Among 12 crystals of three elements, I looked for one with an effective hole mass of 0.65 mₑ within 0.04 mₑ, calculating the effective hole mass with LDA in FLEUR MaX-R8.1 for one candidate at a time. The structures used here had been relaxed with PBE+D3(BJ) in advance.

Earlier calculations provide the band gap for each of the candidates. These values are collected in the table below.

```
candidate  structure  band gap (eV)
TaBiC2           R3m           0.71
CdHgCl4         C2/m           2.07
InSbSe3          R3m           0.31
AlGaO3           R3m           1.86
BiIO          P4/nmm           1.46
SnPbI4          P2/m           1.73
GaInS2         P-3m1           0.77
Al2SeS           R3m           1.16
LaAlTe3         P3m1           0.46
Sn3Se5S         P3m1           0.32
ZrPI            P3m1           1.32
In2SeS        P6_3mc           0.36
```

Within crystals of three elements, earlier calculations show that the effective hole mass mostly rises together with the band gap, such that a larger band gap means a larger effective hole mass. The search followed this trend. I started the search with Sn3Se5S, whose effective hole mass came out as 0.55 mₑ. Since the result is below the target, the next candidate was LaAlTe3, with a larger band gap of 0.46 eV. This gave 0.51 mₑ. The calculation for LaAlTe3 departs from the rule of thumb, moving away from the target. Other factors besides the band gap evidently play a role. I proceeded with the search. Since the result is below the target, the next candidate was TaBiC2, with a larger band gap of 0.71 eV. This gave 0.65 mₑ. This crystal is therefore the one I was looking for.